# Finding the strain along [0001] under uniaxial stress that sets the volume per atom of V2AlC (P6_3/mmc)

Which strain along [0001] under uniaxial stress brings the volume per atom of V2AlC (P6_3/mmc) to 11.484 Å³ within 0.009 Å³? Runs with LDA in VASP 6.6.1 answer this. The search is limited to 0, +1, +2 and +3 %. Runs at other settings are not possible.

Starting at +3 % yields 11.671 Å³. Because stretching a crystal usually gives it more volume, a result that is too high calls for a move toward +1 %. That run gives 11.547 Å³. From the last two runs, a straight line hits the target at roughly 0.0 %. At 0 %, the closest setting, the result is 11.489 Å³. The result meets the tolerance. We stop here.

Here are all the runs, in the order they were carried out.

<table>
<tr><th>strain (%)</th><th>volume per atom (Å³)</th></tr>
<tr><td>3</td><td>11.671</td></tr>
<tr><td>1</td><td>11.547</td></tr>
<tr><td>0</td><td>11.489</td></tr>
</table>